Which of these 10 crystals of four elements has a formation energy of −0.259 eV/atom, within 0.060 eV/atom? To find out, we calculate the formation energy candidate by candidate, with PBE in SIESTA.

The table below lists the mean atomic mass of each candidate, which is already known.

```
candidate     structure  mean atomic mass (u)
La2ZnNiSe6          R-3                    88
Al2In2Sb3As        Pmm2                    90
Bi2Sb2Te3Se3         Cm                   128
GaCoAgO3         Pmn2_1                    47
Y2Sc3Al3N8         Pmm2                    32
ZrTiVN3            I4mm                    39
Ti2Cr6CN3            C2                    38
Zr2TiVSi4          Pmm2                    49
FeNiCuPd           Pmm2                    71
Fe3Rh3AsP2           Pm                    68
```

To choose among the candidates, we use a trend seen in earlier results for crystals of four elements: those with a higher mean atomic mass mostly show a higher formation energy.

The calculation for La2ZnNiSe6 comes first and gives −1.088 eV/atom.

This is too low, so we turn to a crystal with a higher mean atomic mass: Bi2Sb2Te3Se3, whose mean atomic mass is 128 u. It gives −0.268 eV/atom.

Bi2Sb2Te3Se3 meets the target with −0.268 eV/atom, against −0.259 eV/atom, after two runs.